We search 11 crystals of space group I-4m2 that contain sulfur for a Debye temperature of 273.95 K, within 6.00 K. The calculations use PET-OMat-S in UPET. One candidate is done at a time. The table lists the mean nearest-neighbour distance of each candidate. The values come from earlier calculations.

<table>
<tr><th>candidate</th><th>mean nearest-neighbour distance (Å)</th></tr>
<tr><td>Mg3SeS2</td><td>2.494</td></tr>
<tr><td>Hg3SeS2</td><td>2.623</td></tr>
<tr><td>Zn5Te2S3</td><td>2.469</td></tr>
<tr><td>MgZn2SeS2</td><td>2.412</td></tr>
<tr><td>KLiMnS2</td><td>2.646</td></tr>
<tr><td>Zn2CdSe2S</td><td>2.472</td></tr>
<tr><td>Hg5Te2S3</td><td>2.694</td></tr>
<tr><td>Cd3SeS2</td><td>2.595</td></tr>
<tr><td>Mg3Se2S</td><td>2.538</td></tr>
<tr><td>Zn2Cd3TeS4</td><td>2.497</td></tr>
<tr><td>Ti4CS</td><td>2.151</td></tr>
</table>

In crystals of space group I-4m2 that contain sulfur, the Debye temperature is mostly lower where the mean nearest-neighbour distance is larger. Earlier results show this, and we use it to choose.

The first candidate is Zn2Cd3TeS4. Its Debye temperature comes out at 229.88 K. The result is below the target. So the next pick is MgZn2SeS2, with a smaller mean nearest-neighbour distance of 2.412 Å. It gives 313.72 K. By a linear estimate the target lies at a mean nearest-neighbour distance near 2.452 Å. Among those left, Zn5Te2S3 is closest (2.469 Å). Its result: 276.28 K. Zn5Te2S3 gives 276.28 K. This meets the target of 273.95 K. The search took three runs.